Screening of crystals that contain antimony for a target density

The task is to find, among 13 crystals that contain antimony, one with a density of 6.86 g/cm³ within 0.20 g/cm³. Candidates are calculated one by one with vdW-DF-cx in SIESTA. The mean atomic mass of each candidate is already known:

| candidate | mean atomic mass (u) |
|---|---|
| Ga2In4Sb2AsP3 (Cm) | 84.2 |
| Ca3SbAs (Pmm2) | 63.4 |
| SrCuSb (P6_3/mmc) | 91.0 |
| K3Sb (P6_3/mmc) | 59.8 |
| ScPdSb (half-Heusler) | 91.0 |
| GeBi2Sb2I2 (R-3m) | 141.1 |
| GaInSbAs (Cm) | 95.3 |
| InSb3Te4Se2 (Cm) | 114.8 |
| Pb4Sb2Te2S5 (R-3m) | 114.4 |
| GaInSbN (R3m) | 80.1 |
| Sc2AlSb3 (P-6m2) | 80.4 |
| Ge2BiSbSe5 (R3m) | 96.8 |
| AlBSb2 (P-4m2) | 70.3 |

Earlier results for crystals that contain antimony show that those with a higher mean atomic mass mostly have a higher density. This guides the choice among the candidates.

1. Starting with Sc2AlSb3, the result is 5.33 g/cm³.
2. Too low, so the search moves to a higher mean atomic mass. The choice is Ge2BiSbSe5, with 96.8 u, which gives 6.00 g/cm³.
3. A straight line through the two latest results gives about 117.9 u for the mean atomic mass. The nearest candidate left, InSb3Te4Se2 at 114.8 u, gives 6.21 g/cm³.
4. This is too low, so the next candidate has a higher mean atomic mass: GeBi2Sb2I2, at 141.1 u. It gives 7.01 g/cm³.

Its result meets the target of 6.86 g/cm³ within the tolerance, and the search among the crystals ends.